This search aims to find the biaxial strain in the (0001) plane at which TiMnO3 (R-3) attains a maximum atomic spin moment of 3.807 μB, to within 0.007 μB, using PBE calculations in Quantum ESPRESSO 7.5. The calculations start from structures that had already been relaxed with PBEsol. Runs were possible at -4.5, -3, -1.5 and 0 % and at no other settings, which limits the question to these points.

At 0 %, the initial run gives 3.847 μB.

With the first run at a limit of the range and its value too high, the search could move in one direction only. It turned next to -3 %, and the result was 3.758 μB.

Drawing a straight line through the last two results places the target near -1.3 %. The run at -1.5 %, the nearest possible setting, gives 3.805 μB.

The result falls within the tolerance, which ends the search after three runs.